This search looked for the share of Ag replaced by Na at which KAg3Se2 (C2/m) had a density of 4.362 g/cm³, within 0.200 g/cm³. All runs used SevenNet-0 in SevenNet. Calculations were possible only at 0, 33.3, 50, 83.3 and 100 %, so the search was restricted to these settings.

At 50 %, the first calculation gave 3.711 g/cm³.

This came out too low, but one run alone did not show the direction, so a second run followed at 0 %, giving 5.745 g/cm³.

Drawing a straight line through the last two results gave about 34 % for the target. The run at 33.3 %, the nearest possible setting, gave 4.308 g/cm³.

This was within the tolerance, and the search ended there.